Which of 11 crystals that contain yttrium has a formation energy of −0.886 eV/atom, within 0.060 eV/atom? To answer this, the candidates are calculated one at a time with HSE06 in the unnamed plane-wave code. The table below lists the volume per atom of each candidate. These values come from earlier calculations.

| candidate | structure | volume per atom (Å³) |
|---|---|---|
| YCuTe2 | I-42d | 33.678 |
| Y2ScCu3O6 | C2/m | 14.442 |
| Y3AlO | Pm-3m | 20.937 |
| YScCO | P6_3mc | 15.300 |
| Y2Cu2SeSO2 | Imma | 15.883 |
| Y2TaN3O | Immm | 13.471 |
| Y2ZnNiO6 | R-3 | 10.707 |
| YBi3Se2O4 | Amm2 | 18.157 |
| Y3Sc2InN6 | C2/m | 13.180 |
| Y2CdSiO6 | R-3 | 11.621 |
| Y3CdN | Pm-3m | 22.458 |

Earlier work on crystals that contain yttrium gives a rule. A larger volume per atom mostly means a higher formation energy. The search follows this rule.

1. The search starts with YBi3Se2O4. It gives −1.494 eV/atom.
2. This is too low. So the next candidate should have a larger volume per atom. It is Y3CdN, with a volume per atom of 22.458 Å³. It gives −0.974 eV/atom.
3. Since this is too low, YCuTe2 is chosen next. Its volume per atom, 33.678 Å³, is larger. It gives −0.922 eV/atom.

This crystal fits. Three runs were made in all.